The aim of this part of the work was to locate the biaxial strain in the (001) plane for which the volume per atom of Fe2CoNiB4 (Pm) equals 7.75 Å³ within a tolerance of 0.01 Å³. The calculations were carried out with PET-OMat-S in UPET 0.3.1. Since runs are possible only at -2, -1, 0, +1 and +2 %, the answer is restricted to these values.

An initial calculation at 0 % yields 7.89 Å³. It is known that stretching a crystal usually gives it more volume. As the current result was too high, this pointed to -2 % as the next setting, and the run there gave 7.75 Å³. This value lies within the tolerance, so the search was complete after two runs.